Which of 13 crystals that contain sulfur has a volume per atom of 26.7 Å³, within 0.5 Å³? We calculate the volume per atom for one candidate at a time, with PET-OMAD-S in UPET. Each candidate comes with a known mean atomic mass, listed below.

| candidate | mean atomic mass (u) |
|---|---|
| Sb4Te3S3 (C2/m) | 96.60 |
| MgNi4S6 (R-3) | 41.04 |
| AgGaS2 (P3m1) | 60.43 |
| Cu4SeS3 (P3m1) | 53.67 |
| TiSn3Te4S4 (C2/m) | 86.89 |
| Mg3TeS2 (P3m1) | 44.11 |
| GaCu2BS4 (I-4) | 41.98 |
| AlTlSeS (R3m) | 85.60 |
| YScS2 (P4/mmm) | 49.50 |
| BaS (CsCl type) | 84.70 |
| Zn4Se3S (P-43m) | 66.31 |
| Ge2SeS (R-3m) | 64.07 |
| ZnBe3Se2S2 (I4/mmm) | 39.31 |

The choice follows a trend from earlier results for crystals that contain sulfur: a higher mean atomic mass mostly comes with a larger volume per atom. Candidate one is AlTlSeS. The calculation gives 21.7 Å³. Too low. Sb4Te3S3 has a higher mean atomic mass, 96.60 u. Its result is 27.9 Å³. Too high. TiSn3Te4S4 has a lower mean atomic mass, 86.89 u. Its result is 26.7 Å³. This crystal fits the target of 26.7 Å³. We end the search here.